The biaxial strain in the (0001) plane required for VMoS4 (P-6m2) to have a density of 4.63 g/cm³, within a tolerance of 0.01 g/cm³, is found through a series of PBE+D3(BJ) calculations in the unnamed code. Runs can be carried out at -2.4, -1.6, -0.8 and 0 %, and at no other setting.

Starting at 0 %, the calculation returns 4.51 g/cm³.

The value obtained so far is too low. Since stretching a crystal usually lowers its density, the next run uses -1.6 %, which gives 4.63 g/cm³.

This value lies within the tolerance of the target, so the search stops here.